We search 13 films that contain selenium for an ionisation energy of 5.20 eV, allowing 0.07 eV. The candidates are calculated one after another with HSE06, using VASP. All crystal structures had first been relaxed with LDA, and the calculations start from these. From earlier calculations we know the band gap of each candidate. These values are collected below.

| candidate | crystal structure | film | band gap (eV) |
|---|---|---|---|
| Pb5SeS4(100) | I4/mmm | 8.3 Å | 1.6 |
| Ge2SnTe2Se(11-20) | P3m1 | 8.3 Å | 0.9 |
| Bi3SbTe5Se(010) | Cm | 8.6 Å | 0.8 |
| TlSe(101) | I4/mcm | 10.3 Å | 1.1 |
| Mg4Se3S(11-20) | R3m | 6.2 Å | 3.7 |
| Bi2Se3(100) | Pnma | 17.5 Å | 1.5 |
| BeSe(110) | zinc blende | 5.4 Å | 2.6 |
| ZnSe(110) | zinc blende | 5.9 Å | 2.8 |
| Cd3Te2Se(11-20) | P3m1 | 8.9 Å | 2.3 |
| Zn5Se2S3(11-20) | R3m | 7.6 Å | 3.6 |
| ScIn3Te2Se2(100) | – | 8 Å, Se at the surface | 1.2 |
| GaCuSe2(110) | I-42d | 7.8 Å | 2.2 |
| SiSe2O6(010) | P2_1/c | 6.5 Å | 3.8 |

In films that contain selenium, as earlier results show, the ionisation energy is mostly higher where the band gap is larger. This points to which candidate to take. The first candidate is ZnSe(110), with an ionisation energy of 6.22 eV. This is too high, so the next candidate should have a smaller band gap: Pb5SeS4(100), with 1.6 eV. It gives 4.85 eV. The linear estimate from the last two results is a band gap of about 1.9 eV. Of the crystals left, GaCuSe2(110), at 2.2 eV, is nearest, and it gives 5.77 eV. To summarize the outcome: the wanted crystal should have a band gap between 1.6 eV and 2.2 eV, judging by the results and by the rule used throughout. None of the untried candidates lies there, so the search stops without a match. For reference, the closest value is 4.85 eV, found for Pb5SeS4(100).